The goal is a mean nearest-neighbour distance of 2.139 Å for Sc6AsN5 (P31m), within 0.001 Å. We vary the biaxial strain in the (0001) plane and calculate each setting with PET-MAD-S 1.6 in UPET. Only -0.5, 0, +0.5 and +1 % are available as settings for the runs.

Starting at -0.5 %, we obtain 2.132 Å.

So far the result is too low. We know that stretching a crystal usually moves its atoms apart, so the next run uses +0.5 % and gives 2.139 Å. This meets the target of 2.139 Å within the tolerance, which ends the search after two runs.